Finding the right biaxial strain in the (010) plane for a chosen minimum direct gap in AlIn3AsP3 (Cm)

The goal is a minimum direct gap of 1.45 eV for AlIn3AsP3 (Cm), give or take 0.02 eV. The question is what biaxial strain in the (010) plane gets there. We use r2SCAN calculations in the unnamed plane-wave code to find out. Runs were possible at a fixed set of settings only. These were -1.2, 0, +1.2 and +2.4 %.

A first calculation at 0 % gives 1.39 eV. The result is below the target. We need a second point to learn the direction. At -1.2 %, we get 1.44 eV. This is close enough to the target of 1.45 eV. The search stops after two runs.